Calculations with PBEsol in VASP 6.6.1 are used to identify the biaxial strain in the (001) plane that brings the mean nearest-neighbour distance of Zr2HfNbO8 (Pmm2) to 2.0627 Å, within 0.0010 Å. Calculations can be performed only at the following settings: -1, 0, +1 and +2 %.

A first calculation is carried out at +2 % and returns 2.0815 Å. It is known that stretching a crystal usually moves its atoms apart. As the value at this stage is too high, the search proceeds to 0 %, which gives 2.0621 Å.

With this result the target of 2.0627 Å is met within the tolerance, and the search is complete. Interpolation between the runs places the exact value of 2.0627 Å at about +0.06 %.